Matching a required density within crystals of space group C2/m

Among 12 crystals of space group C2/m, a density of 6.97 g/cm³, within 0.20 g/cm³, is sought. Each candidate is calculated in turn with rVV10 in the unnamed code. The mean atomic mass of each candidate is already known:

| candidate | mean atomic mass (u) |
|---|---|
| Ge3As2P | 66 |
| Hf2TiSe4S2 | 87 |
| CrPS4 | 35 |
| Ti2MoSe6 | 74 |
| NbMoS4 | 53 |
| GeSnBi4Te8 | 146 |
| Zr2TiWTe8 | 120 |
| MnPS3 | 36 |
| SiP | 30 |
| PtSn2Se2S4 | 80 |
| SiTeBr2 | 79 |
| HfTeSe | 128 |

The choice is guided by earlier results for crystals of space group C2/m: a higher mean atomic mass usually comes with a higher density. The first candidate is NbMoS4, with a density of 4.55 g/cm³. The result lies below the target, so Zr2TiWTe8 is tried next, as its mean atomic mass is higher (120 u). It gives 6.86 g/cm³. The result is within the tolerance. This crystal is the one sought, found after two runs.